The workflow calculates the formation energy of 13 crystals that contain tin, one at a time. It stops when a result lies within 0.1000 eV/atom of −1.8908 eV/atom. The calculations use PBE in CP2K. Each candidate has a mean nearest-neighbour distance from earlier calculations. These values are collected in the following table.

```
candidate   structure  mean nearest-neighbour distance (Å)
CaZrSnPbO6      F-43m                               2.2356
Zn2CdSnO4          Pm                               2.0739
SnPbBiP           R3m                               2.8211
SnBi             Cmce                               3.2482
ZrMoSnC          Pmm2                               2.2705
GeSn5O6            Cm                               2.2083
Ba2RuSnO6       Fm-3m                               2.2284
LuPtSn          P-62m                               2.8739
Ca2SnPbO6        I4/m                               2.1796
HgSnTeS           R3m                               2.9551
Si2Ge3Sn         P3m1                               2.4669
SrAl2SnO6         R32                               1.9894
HfTi2SnO8        P3m1                               1.8359
```

For crystals that contain tin, earlier results show a trend. Where the mean nearest-neighbour distance is larger, the formation energy is mostly higher. The choice of candidates follows this trend.

1. The first candidate is SnPbBiP. Its formation energy comes out as 0.2395 eV/atom.
2. This result is too high. The next candidate therefore has a smaller mean nearest-neighbour distance. It is SrAl2SnO6, with a mean nearest-neighbour distance of 1.9894 Å. Its result is −2.3761 eV/atom.
3. A linear estimate from the last two results points to a mean nearest-neighbour distance of about 2.1437 Å. The closest remaining candidate is Ca2SnPbO6, with 2.1796 Å. Its result is −1.8186 eV/atom.

This crystal is the one that was looked for. The search ends here.